Search over thickness of a film with (110) faces for a given net spin moment per atom of AlFe (CsCl type)

The question addressed here is at which thickness of a film with (110) faces the net spin moment per atom of AlFe (CsCl type) comes to 0.84 μB, allowing a deviation of 0.02 μB. Calculations with PBE, run in SIESTA 5.4.2, are used to answer it. Structural relaxation was done in a separate, earlier step with PBEsol, and the values here were computed on the resulting structures. Calculations in this data set can be run only at 4, 6, 8 and 10.1 Å, and no intermediate settings are available.

A first calculation at 4 Å returns 1.09 μB. The search began at one end of the settings, where the result turned out too high. Only one direction was left open after that, and the following run, at 6 Å, gave 0.83 μB. That result lies close enough to the target of 0.84 μB, and no further runs were needed.